# A search among crystals of four elements for a chosen estimated Vickers hardness

My question here is which of 15 crystals of four elements reaches an estimated Vickers hardness of 12.32 GPa, with a tolerance of 0.80 GPa. I answered it by calculating candidates one after another with PBEsol in VASP. The following table summarises the mean nearest-neighbour distance of each candidate, taken from calculations carried out earlier.

| candidate | structure | mean nearest-neighbour distance (Å) |
|---|---|---|
| B7As2P3N2 | Imm2 | 1.8570 |
| AlB2PN2 | I-4m2 | 1.7656 |
| In3SbAsP | P3m1 | 2.6225 |
| GaIn2AsP2 | Imm2 | 2.4369 |
| Al8Sb4As3P | I-4m2 | 2.5072 |
| Al2GaSbP2 | Imm2 | 2.4295 |
| AlB4As2P3 | R3m | 2.0312 |
| AlIn3SbAs3 | P3m1 | 2.6202 |
| Al4Ga2As5P | P3m1 | 2.4314 |
| GaIn2Sb2P | I-4m2 | 2.6197 |
| Al3InAs2N2 | P-4m2 | 2.1627 |
| GaB2SbP2 | P3m1 | 2.1118 |
| AlGa2SbP2 | P3m1 | 2.4007 |
| AlIn2As2N | I-4m2 | 2.3412 |
| Al4Sb2AsP | P3m1 | 2.5026 |

In earlier results for crystals of four elements, the mean nearest-neighbour distance and the estimated Vickers hardness have mostly moved in opposite directions, a larger mean nearest-neighbour distance going with a lower estimated Vickers hardness. I follow this trend in picking the next candidate.

1. I began with AlIn2As2N, for which the estimated Vickers hardness comes out as 5.08 GPa.
2. Since the value falls short of the target, the next candidate should have a smaller mean nearest-neighbour distance. I chose AlB4As2P3 (2.0312 Å) and obtained 13.59 GPa.
3. The straight line through the previous two points meets the target at a mean nearest-neighbour distance near 2.0775 Å. I chose GaB2SbP2, at 2.1118 Å, as the nearest remaining candidate and found 11.97 GPa.

This crystal is the one sought, and three runs were enough to find it.